**Strain along [001] under uniaxial stress and the volume per atom of GaInTl2Se4 (I-42m)**

The question addressed here is at which strain along [001] under uniaxial stress the volume per atom of GaInTl2Se4 (I-42m) comes to 29.350 Å³ within 0.050 Å³. Calculations with PBE in VASP provide the answer. Calculations are available only at the settings 0, +1.5, +3 and +4.5 %.

The search begins at +1.5 %, where the result is 28.987 Å³. It is known that stretching a crystal usually gives it more volume. As the result so far is too low, the search moves to +4.5 %, where the value is 29.463 Å³. As +1.5 % and +4.5 % give results on either side of the target, the next setting is +3 %. It yields 29.226 Å³. Between the neighbouring settings +3 % and +4.5 % the result passes the target of 29.350 Å³, yet neither value is within the tolerance. The best available approximation is +4.5 %, which gives 29.463 Å³. Linear interpolation places the target at roughly +3.8 %.

The following table gives all runs in the order in which they were carried out.

| strain (%) | volume per atom (Å³) |
|---|---|
| 1.5 | 28.987 |
| 4.5 | 29.463 |
| 3 | 29.226 |